The question for Hf4NbN5 (I4/mmm) is at which biaxial strain in the (100) plane its density reaches 13.063 g/cm³, within 0.040 g/cm³. We answer it with PBE calculations in VASP 6.6.1. Only the settings -2.4, -1.2, 0, +1.2 and +2.4 % are available for runs.

A first run at 0 % yields 12.665 g/cm³.

Our current value was too low. Physics helps here: stretching a crystal usually lowers its density. That fixes the side of the next setting, -2.4 %, and the run there gave 13.044 g/cm³. This result is inside the tolerance, so the search is complete.